Calculations with PBEsol in Quantum ESPRESSO are performed on one candidate at a time to find which of 9 crystals of three elements has an effective hole mass of 0.769 mₑ, within 0.030 mₑ. The band gap of each candidate, known from earlier calculations, is listed in the following table.

| candidate | structure | band gap (eV) |
|---|---|---|
| GeSnS4 | I-4 | 2.0 |
| KAg3Br4 | Pm-3m | 0.6 |
| Na8Se3S | Pm-3m | 2.1 |
| Al3Ga4As7 | P1 | 1.0 |
| Al5InN6 | P2/m | 3.4 |
| InAlSb2 | F-43m | 0.5 |
| Sr3SbCl3 | Pm-3m | 1.5 |
| Al5In2P7 | R3m | 1.0 |
| Al2InSb3 | Imm2 | 0.8 |

In earlier results for crystals of three elements, crystals with a larger band gap were mostly found to have a larger effective hole mass, and this was taken into account in choosing the next candidate. For GeSnS4, the first crystal calculated, the effective hole mass comes out as 0.566 mₑ. To raise the result, a crystal with a larger band gap is selected: Na8Se3S (2.1 eV). Its calculation yields 0.777 mₑ. The target of 0.769 mₑ is reached within the tolerance, and the search was completed after two runs with this crystal.